In this example we had 11 films that contain tellurium and wanted to find one with an electron affinity of 4.01 eV, within 0.05 eV. We calculated the electron affinity with PBE0@PBE in GPAW, one candidate at a time. The structures used here came from an earlier relaxation with PBE.

Before starting, we collected the band gap of every candidate from earlier calculations, as shown in the following table.

<table>
<tr><th>candidate</th><th>crystal structure</th><th>film</th><th>band gap (eV)</th></tr>
<tr><td>Cd3Te2Se(10-10)</td><td>–</td><td>12 Å, Se at the surface</td><td>2.399</td></tr>
<tr><td>Ge2SnTe2S(010)</td><td>Cm</td><td>6.3 Å</td><td>1.587</td></tr>
<tr><td>ZnCd2Te2S(010)</td><td>Cm</td><td>8.8 Å</td><td>3.052</td></tr>
<tr><td>YTeF(100)</td><td>P4/nmm</td><td>10.1 Å</td><td>2.447</td></tr>
<tr><td>Cd3TeSeS(100)</td><td>Imm2</td><td>4.4 Å</td><td>3.080</td></tr>
<tr><td>SrCaTeS(11-20)</td><td>R3m</td><td>6.6 Å</td><td>2.829</td></tr>
<tr><td>MgTe(10-10)</td><td>P6_3mc</td><td>12.0 Å</td><td>3.383</td></tr>
<tr><td>BeCdTeSe(11-20)</td><td>P3m1</td><td>6.2 Å</td><td>3.429</td></tr>
<tr><td>Tl2CdSnTe4(100)</td><td>I-42m</td><td>13.0 Å</td><td>1.967</td></tr>
<tr><td>ZnCdTe2(11-20)</td><td>R3m</td><td>4.5 Å</td><td>3.552</td></tr>
<tr><td>CdTe(110)</td><td>zinc blende</td><td>4.7 Å</td><td>3.356</td></tr>
</table>

Our choice was guided by earlier results for films that contain tellurium. In those, a larger band gap had mostly come with a smaller electron affinity.

1. As the first candidate we took Cd3TeSeS(100). The result was 3.20 eV.
2. Since the value was too low, the next candidate needed a smaller band gap. We took Cd3Te2Se(10-10) (2.399 eV), which gave 3.98 eV.

The value lay within the tolerance, so this crystal was the one, and the search was complete after two runs.